Finding a crystal with a set density among crystals of space group Pm

Using r2SCAN in the unnamed code, calculate the density of 9 crystals of space group Pm one by one until one comes to 5.09 g/cm³ within 0.30 g/cm³. The table gives the mean atomic mass of every candidate, already known before the search.

| candidate | mean atomic mass (u) |
|---|---|
| SiGe5N8 | 35.9 |
| TaSbO5 | 54.7 |
| IrRu7Si6Ge2 | 75.8 |
| SiSn5N8 | 52.4 |
| Pt4Si3Ge | 117.2 |
| Pd3Pt3Si2Ge | 114.8 |
| Pd3Pt3SiGe2 | 119.8 |
| Ti2NbAl5Co4 | 46.6 |
| Ga2SbP | 73.0 |

Within crystals of space group Pm, earlier results suggest that a higher mean atomic mass mostly means a higher density. Candidates picked with that in mind. First candidate: SiSn5N8, density 5.70 g/cm³. That is above the target. Moved to a lower mean atomic mass with Ti2NbAl5Co4, at 46.6 u. Result: 5.72 g/cm³. The result for Ti2NbAl5Co4 moved away from the target, against the rule of thumb, so mean atomic mass is not all that counts. Carrying on. Result above target. Next candidate SiGe5N8, whose mean atomic mass of 35.9 u is lower. It gives 4.98 g/cm³. Target reached: SiGe5N8 gives 4.98 g/cm³. Done in three runs.